The problem is to find which of 14 crystals of space group Cmmm has a transverse speed of sound of 3.04 km/s, within 0.08 km/s. The transverse speed of sound is calculated with r2SCAN in VASP 6.6.1, for one candidate at a time.

Each candidate's mean atomic mass is known already, and the table below lists it.

| candidate | mean atomic mass (u) |
|---|---|
| Si2SnPbO8 | 42.5 |
| AlW | 105.4 |
| Al3Pt5 | 132.0 |
| LuWO4 | 70.5 |
| GeSnO4 | 42.6 |
| SnPb3S4 | 108.6 |
| VMo | 73.4 |
| TaMo | 138.4 |
| WMo | 139.9 |
| TaW | 182.4 |
| NbMo | 94.4 |
| NbAl | 59.9 |
| NbAl6Mo | 43.8 |
| GeSn3O8 | 46.4 |

Earlier results for crystals of space group Cmmm show that those with a higher mean atomic mass mostly have a lower transverse speed of sound. This guides the choice of the next candidate.

We begin with SnPb3S4, for which the calculation gives 2.18 km/s. Too low a value calls for a lower mean atomic mass. The next candidate is NbAl, at 59.9 u, and it yields 3.54 km/s. Joining the last two results by a straight line, we expect the target at a mean atomic mass of roughly 77.8 u. Among the candidates left, VMo (73.4 u) is nearest, and its result is 2.91 km/s. Assuming a straight-line relation between the last two results, we arrive at a mean atomic mass of about 70.6 u. Taking LuWO4, at 70.5 u the nearest remaining, we find 3.01 km/s. This crystal is therefore the one sought, and the search ends here.